Goal: find, among 13 films that contain indium, a crystal whose ionisation energy is 6.223 eV within 0.100 eV. Calculations use r2SCAN+rVV10 in the unnamed plane-wave code, one candidate at a time.

Known band gaps of the candidates, taken from earlier calculations:

| candidate | crystal structure | film | band gap (eV) |
|---|---|---|---|
| AlInO3(10-10) | P6_3/mmc | 8.5 Å | 1.966 |
| TaInO4(001) | P2/c | 10.4 Å | 3.334 |
| InCuO2(11-20) | P6_3/mmc | 5.0 Å | 0.467 |
| ScInO3(0001) | R-3 | 9.5 Å | 3.515 |
| InTlS2(100) | I4/mcm | 15.5 Å | 1.311 |
| ScIn2Cu3O6(010) | C2/m | 9.8 Å | 0.839 |
| InGaZnO4(11-20) | R3m | 8.4 Å | 1.877 |
| LiInSe2(010) | Pna2_1 | 8.6 Å | 2.342 |
| YSc2In2N5(010) | Imm2 | 4.6 Å | 1.346 |
| YScInN3(110) | I4mm | 9.4 Å | 1.222 |
| In6SbAs2P3(10-10) | P31m | 19.2 Å | 0.872 |
| AlGaIn3P5(010) | Cm | 8.1 Å | 1.574 |
| In3SbAsP(100) | Imm2 | 8.7 Å | 0.907 |

Within films that contain indium, earlier results mostly pair a larger band gap with a higher ionisation energy. The selection follows this. A first calculation on In6SbAs2P3(10-10) returns 5.019 eV. The result lies below the target, so the search moves to a larger band gap. AlInO3(10-10), at 1.966 eV, gives 5.939 eV. The linear estimate from the last two results is a band gap of about 2.304 eV. Of the crystals left, LiInSe2(010), at 2.342 eV, is nearest, and it gives 6.296 eV. Close enough to 6.223 eV. This crystal is the one, found after three runs.